# The Debye temperature of crystals of two elements: a targeted search

The question addressed here is which of 11 crystals of two elements reaches a Debye temperature of 154 K, allowing a deviation of 10 K. Candidates were calculated singly with r2SCAN+D4 in the unnamed code. For each candidate, the mean nearest-neighbour distance has already been calculated. These values are collected below.

```json
[
  {"candidate": "AlAs", "structure": "zinc blende", "mean nearest-neighbour distance (Å)": 2.45},
  {"candidate": "CuBr", "structure": "zinc blende", "mean nearest-neighbour distance (Å)": 2.44},
  {"candidate": "MgS2", "structure": "R-3m", "mean nearest-neighbour distance (Å)": 2.25},
  {"candidate": "AgBr", "structure": "zinc blende", "mean nearest-neighbour distance (Å)": 2.69},
  {"candidate": "BAs", "structure": "zinc blende", "mean nearest-neighbour distance (Å)": 2.06},
  {"candidate": "HgF2", "structure": "fluorite", "mean nearest-neighbour distance (Å)": 2.40},
  {"candidate": "Bi5Sb3", "structure": "R3m", "mean nearest-neighbour distance (Å)": 3.00},
  {"candidate": "ZnF2", "structure": "Pbcn", "mean nearest-neighbour distance (Å)": 1.99},
  {"candidate": "BaS2", "structure": "C2/c", "mean nearest-neighbour distance (Å)": 2.46},
  {"candidate": "InAs", "structure": "zinc blende", "mean nearest-neighbour distance (Å)": 2.64},
  {"candidate": "GaAs", "structure": "zinc blende", "mean nearest-neighbour distance (Å)": 2.44}
]
```

Among crystals of two elements, a larger mean nearest-neighbour distance has in earlier results mostly gone together with a lower Debye temperature, and the search makes use of this.

The search begins with AlAs, which gives 407 K. The value lies above the target. Bi5Sb3, whose mean nearest-neighbour distance is larger at 3.00 Å, is therefore calculated next and gives 152 K. This crystal meets the target within the tolerance and is the one sought.